### Screening of crystals of space group Pmmm by mean nearest-neighbour distance

The aim is to find, among 9 crystals of space group Pmmm, one with a mean nearest-neighbour distance of 2.166 Å within 0.030 Å. Candidates are calculated one after the other with PET-OMAD-S in UPET 0.3.1.

The table below gives the known mean atomic mass of every candidate.

| candidate | mean atomic mass (u) |
|---|---|
| Hf2SiGe | 114 |
| Al3CuPtIr | 89 |
| Zr2SiGe | 71 |
| Al5Ir | 55 |
| WSn3O8 | 56 |
| Mg3SnTe2Se2 | 76 |
| Li3Cu3AsN | 38 |
| Ti2SiGe | 49 |
| LiLaSnP2 | 65 |

Among crystals of space group Pmmm, a higher mean atomic mass has mostly gone with a larger mean nearest-neighbour distance in earlier results, and the search uses this as a guide.

1. The search begins with LiLaSnP2. Its mean nearest-neighbour distance is 2.676 Å.
2. This lies above the target. With its lower mean atomic mass of 38 u, Li3Cu3AsN is calculated next and gives 2.042 Å.
3. Joining the last two results by a straight line gives about 43 u as the mean atomic mass for the target. Ti2SiGe, with 49 u, is nearest among those left and gives 2.619 Å.

The search produced no match. Its rule and the results obtained narrow the required mean atomic mass to between 38 u and 49 u, and no candidate still untested lies in that range. Of the crystals computed, Li3Cu3AsN gave the closest value, 2.042 Å.